## Adjusting uniaxial strain along x to obtain a given shortest interatomic distance for BN (P6_3/mmc)

This section determines the uniaxial strain along x at which BN (P6_3/mmc) attains a shortest interatomic distance of 1.442 Å, within 0.001 Å, using PBE+D3(BJ) calculations carried out in the unnamed plane-wave code. Calculations are available at -3, -2.4, -1.8, -1.2, -0.6 and 0 % and at no other settings.

A first calculation is made at 0 % and returns 1.447 Å.

With the current result too high, the next step follows from the fact that stretching a crystal usually moves its atoms apart. That step is -1.8 %, and its value is 1.431 Å.

A straight line through the last two runs reaches the target at about -0.56 %. The nearest available setting is -0.6 %, which gives 1.442 Å.

The target of 1.442 Å is thereby met within the tolerance, after three runs in all.

Gathered here, in the order of their execution, are all the runs described in this section.

| strain (%) | shortest distance (Å) |
|---|---|
| 0 | 1.447 |
| -1.8 | 1.431 |
| -0.6 | 1.442 |